At which biaxial strain in the (0001) plane does the band gap of SrTiO3 (P6_3/mmc) reach 1.62 eV, within 0.01 eV? Calculations with PBEsol in the unnamed code answer this. Runs are possible only at 0, +1.2, +2.4 and +3.6 %.

The search begins at 0 %, with a result of 1.82 eV.
Too high: that was the outcome of the first run, made at the end of the available range. With the search now confined to one side, +1.2 % is tried next and gives 1.76 eV.
By a linear estimate, the target lies at about +4.0 %. Running at the nearest setting, +3.6 %, yields 1.62 eV.
The target of 1.62 eV is met within the tolerance, and the search is complete after three runs.

Below, the runs appear in the sequence in which they were carried out.

```
strain (%)	band gap (eV)
0	1.82
1.2	1.76
3.6	1.62
```